# A search over the biaxial strain in the (001) plane for the volume per atom of BaSrZrTiO6 (F-43m)

Using PBE as run in ABINIT, calculations are performed for BaSrZrTiO6 (F-43m) at several values of the biaxial strain in the (001) plane until its volume per atom lies within 0.04 Å³ of 13.85 Å³. For this question, the available settings are -2, -1, 0, +1 and +2 %. Runs at any setting in between cannot be made.

The search begins at 0 %, where the result is 13.65 Å³.
So far the value is too low. Since stretching a crystal usually gives it more volume, the next setting should lie on the side that corrects this, and +2 % was chosen. It gave 14.05 Å³.
A straight line through the last two results reaches the target at about +1.0 %. The nearest available setting is +1 %, which gives 13.85 Å³.
With this result the target of 13.85 Å³ is met within the tolerance, and the search ends.

The runs discussed so far are summarised in the table below, which keeps the order in which they were performed.

```
strain (%),volume per atom (Å³)
0,13.65
2,14.05
1,13.85
```